## ScInN2 (R-3m): adjusting the biaxial strain in the (0001) plane to obtain a set density

The aim of this part was to find the biaxial strain in the (0001) plane at which the density of ScInN2 (R-3m) reached 6.15 g/cm³, within 0.01 g/cm³. To answer this, calculations were run with PW91 in SIESTA 5.4.2. Because runs were possible at -1.6, -0.8, 0, +0.8 and +1.6 % only, the search was restricted to this set of settings.

The first setting tried was 0 %, and the result was 6.30 g/cm³.

At this point the value was too high. From physics, stretching a crystal usually lowers its density. Following this, +1.6 % was run next and gave 6.15 g/cm³. Since this lay within the tolerance, no further runs were needed, and two runs had been made in total.